At which strain along [0001] under uniaxial stress does the uniaxial stress of Mg3Zn2O5 (R-3m) reach 7.5 GPa, within 0.7 GPa? Calculations with SevenNet-l3i5 in SevenNet 0.13.0 answer this. The data set covers -3, -1.5, +1.5 and +3 % and no other settings.

First run: at -1.5 %, -3.6 GPa. The current value is too low. The next setting is +1.5 %, because more stretching needs more tensile stress. The result is 3.6 GPa. A linear estimate from the last two runs gives about +3.1 %. We run at the nearest setting, +3 %, and get 7.3 GPa. The target is met at +3 %, with 7.3 GPa, after three runs.